**On the biaxial strain in the (001) plane required for a target mean nearest-neighbour distance in Ga3AlAs4 (P-4m2)**

For Ga3AlAs4 (P-4m2), the biaxial strain in the (001) plane is sought at which the mean nearest-neighbour distance comes to 2.5025 Å, with a tolerance of 0.0020 Å. Each run uses PET-OMat-S as implemented in UPET. The available runs are restricted to the settings -1, 0, +1 and +2 %.

The initial run is made at 0 % and gives 2.4875 Å. The last value was too low. Because stretching a crystal usually moves its atoms apart, the search continued at +1 %, where the value is 2.4966 Å. A straight line through the last two runs reaches the target at about +1.6 %. The nearest available setting is +2 %, which gives 2.5058 Å. Neither +1 % nor +2 %, which are neighbours among the available settings, gives a result within the tolerance, although the target of 2.5025 Å lies between them. The nearest is +2 % with 2.5058 Å. Interpolating linearly, the target would be reached at about +1.6 %.

Listed in chronological order, the runs were as follows.

```
strain (%)  mean nearest-neighbour distance (Å)
0                                        2.4875
1                                        2.4966
2                                        2.5058
```